On the biaxial strain in the (0001) plane needed for a given density in Al3In3PN5 (P3m1)

To find the biaxial strain in the (0001) plane that brings the density of Al3In3PN5 (P3m1) to 5.025 g/cm³ within 0.007 g/cm³, runs with PET-MAD-S 1.6 in UPET 0.3.1 are made at several settings. Runs could be performed at -0.75, 0, +0.75 and +1.5 % and at no other settings.

To begin with, a run at 0 % gives 5.077 g/cm³.

The value so far was too high. Since stretching a crystal usually lowers its density, the next run moved to +0.75 %, which gave 5.025 g/cm³. The result falls within the tolerance, which concluded the search.